Finding the share of Hf replaced by Zr that gives HfS2 (CdI2 type) a chosen volume per atom

The task is to find the share of Hf replaced by Zr at which the volume per atom of HfS2 (CdI2 type) reaches 22.028 Å³, within 0.040 Å³. We answer this with SCAN+rVV10 calculations in VASP 6.6.1. The available settings are 0, 25, 50, 75 and 100 %. Calculations at any other setting cannot be requested.

Our first setting is 50 %. The result is 22.467 Å³.

The value is too high. With only one run we cannot tell the direction, so we try 0 % next and get 22.053 Å³.

Since this is close enough to 22.028 Å³, within the tolerance, no further runs are needed. The search took two runs in total.